Screening crystals with the rock-salt structure for a target Young's modulus

The question here is which of 11 crystals with the rock-salt structure has a Young's modulus of 131.95 GPa, within 20.00 GPa, where the Young's modulus is calculated with MS2 in GPAW one candidate at a time.

We start from the volume per atom of each candidate, which earlier calculations provide, as shown in the following table.

| candidate | volume per atom (Å³) |
|---|---|
| PbTe | 33.30 |
| PbS | 26.16 |
| MgO | 9.34 |
| LaS | 25.16 |
| NbC | 11.11 |
| CeS | 22.49 |
| PbSe | 28.69 |
| TaC | 11.00 |
| ZnO | 9.74 |
| GeS | 19.46 |
| AgCl | 21.25 |

Among crystals with the rock-salt structure, a larger volume per atom has mostly gone together with a lower Young's modulus in earlier results. We use this to choose the next candidate.

Starting with PbTe, the Young's modulus is 68.21 GPa.

Below target. The next choice is PbS, with a smaller volume per atom of 26.16 Å³. Its result is 81.43 GPa.

Because the result is too low, we choose LaS next, whose volume per atom of 25.16 Å³ is smaller. Its value is 108.50 GPa.

Below target. A candidate with a smaller volume per atom is taken: AgCl, volume per atom = 21.25 Å³, giving 19.53 GPa.

With AgCl the value moved the wrong way, so factors other than the volume per atom must play a part. The search goes on. Because the result is too low, we choose GeS next, whose volume per atom of 19.46 Å³ is smaller. Its value is 124.48 GPa.

This is the crystal we were looking for, so the search ends here, after five runs.